In this example we search 10 crystals of space group R3 for a transverse speed of sound of 1.475 km/s, allowing 0.050 km/s, and we calculate the transverse speed of sound of one candidate at a time with MACE-MPA-0 in MACE. To steer the search we use the mean atomic mass, which is already known for every candidate, as shown in the table below.

| candidate | mean atomic mass (u) |
|---|---|
| Ti3VO6 | 29 |
| Y2AlInO6 | 42 |
| Zn2GePbO6 | 51 |
| NaSn2BiO6 | 57 |
| Li2TiWO6 | 34 |
| Ni2CuTeO6 | 40 |
| Sc2TiInO6 | 35 |
| LiSn2SbO6 | 46 |
| HfTiAlCuO6 | 41 |
| PdPt3Bi7Sb | 190 |

Since earlier results for crystals of space group R3 mostly pair a higher mean atomic mass with a lower transverse speed of sound, we can use the mean atomic mass to steer the search among these candidates. The first candidate is Zn2GePbO6, and the calculation gives a transverse speed of sound of 2.958 km/s. This is too high, so a crystal with a higher mean atomic mass is chosen next: PdPt3Bi7Sb, with a mean atomic mass of 190 u. It gives 1.464 km/s. This crystal thus meets the target of 1.475 km/s within the tolerance, and the search is complete after two runs.